Using Quantum ESPRESSO 7.5 with PBEsol, we determine the biaxial strain in the (0001) plane at which the density of ScAl2Ga3N6 (P31m) comes to 4.757 g/cm³, allowing a tolerance of 0.004 g/cm³. Runs are limited to -0.5, 0, +0.5 and +1 %, and no intermediate settings are available.

A first calculation is made at 0 % and gives 4.725 g/cm³.

Physically, stretching a crystal usually lowers its density. As the value so far is too low, the next run was made with -0.5 %, which yields 4.755 g/cm³.

The result is within the tolerance of the target value, so no further runs are needed.